**Looking for the pressure that gives ReO3 (ReO3 type) the wanted Fermi velocity**

At which pressure does the Fermi velocity of ReO3 (ReO3 type) come to 9.29 ×10⁵ m/s, give or take 0.03 ×10⁵ m/s? We answer this with PBE runs in CP2K. The available settings are limited to 0, 5, 10 and 20 GPa, and the answer must be sought among these.

Run 1 at 0 GPa gives 8.62 ×10⁵ m/s. Since the first run already used an extreme setting and its value was too low, the search can only move one way. 5 GPa is next and gives 8.80 ×10⁵ m/s. Going by a linear estimate, about 18.6 GPa. The nearest setting is 20 GPa, giving 9.27 ×10⁵ m/s. This falls within the tolerance of the target, and the search ends after three runs.